The question was at which thickness of a film with (110) faces the minimum direct gap of SiS2 (I-42d) reaches 2.437 eV, within 0.005 eV. We answered it with PBE+D3 calculations in PySCF 2.15.1. Before these calculations, all structures had already been relaxed with PBE. Runs were only possible at 7.6, 9.5, 11.4 and 13.4 Å.

A first run was made at 7.6 Å and gave 2.327 eV.

After the first run at the end of the range gave too low a value, the only settings left were on one side of it. We ran 9.5 Å next. The result was 2.439 eV. It lay within the tolerance, and the search stopped there.